At what biaxial strain in the (11-20) plane does the volume per atom of Co3Ni4Ge4 (P3m1) reach 11.935 Å³, to within 0.010 Å³? We answer this with calculations using PBEsol in the unnamed plane-wave code. Only the settings -1, -0.5, 0, +0.5 and +1 % are open to calculation, and no values in between can be tried.

We begin at 0 % and obtain 11.873 Å³. So far the value is too low. Physics gives a clear hint here: stretching a crystal usually gives it more volume. Following that hint, we move to +0.5 % and obtain 11.935 Å³. This result lies within the tolerance, which completes the search.